Problem: at which strain along [100] under uniaxial stress does the volume per atom of Ba2TiSnO6 (Amm2) reach 14.31 Å³, within 0.01 Å³? Calculations with optB88-vdW in CP2K answer this. The calculations are restricted to the settings 0, +0.8, +1.6 and +2.4 %.

A first calculation at 0 % returns 14.24 Å³.

With the value too low, the next setting is chosen on the side indicated by physics: stretching a crystal usually gives it more volume. This gives +1.6 %, with the result 14.31 Å³.

The result lies within the tolerance, and the search stops here, after two runs.